# A screen of crystals of three elements for a chosen formation energy

Among 10 crystals of three elements, we look for a formation energy of -0.253 eV/atom. A deviation of up to 0.020 eV/atom is accepted. Candidates are calculated one by one with PBE, using CP2K. Each candidate's mean nearest-neighbour distance has been calculated before. The values are listed below.

| candidate | structure | mean nearest-neighbour distance (Å) |
|---|---|---|
| In3AsP2 | I-4m2 | 2.6097 |
| ZrTiO4 | Pnc2 | 1.9221 |
| Bi2Te2O | P4/nmm | 2.7688 |
| TaNb4C5 | C2/m | 2.2199 |
| Ti2Si3Ge | C2 | 2.5675 |
| Si2GeN4 | P2_1/m | 1.7587 |
| FeCuSi4 | R-3m | 2.3173 |
| TiInN2 | P4/mmm | 2.2335 |
| PdPt3Si4 | Pm | 2.4444 |
| Sn2TeS3 | C2 | 2.5149 |

We use a trend from earlier results. In crystals of three elements, the formation energy is mostly higher when the mean nearest-neighbour distance is larger.

The first candidate is PdPt3Si4. Its formation energy comes out at -0.613 eV/atom. This is too low. So the next crystal should have a larger mean nearest-neighbour distance. We take Ti2Si3Ge, with mean nearest-neighbour distance 2.5675 Å. It gives -0.491 eV/atom. The result is below the target. Next: a crystal with a larger mean nearest-neighbour distance, namely In3AsP2 (2.6097 Å). Result: -0.248 eV/atom. This is the crystal we wanted. It took three runs.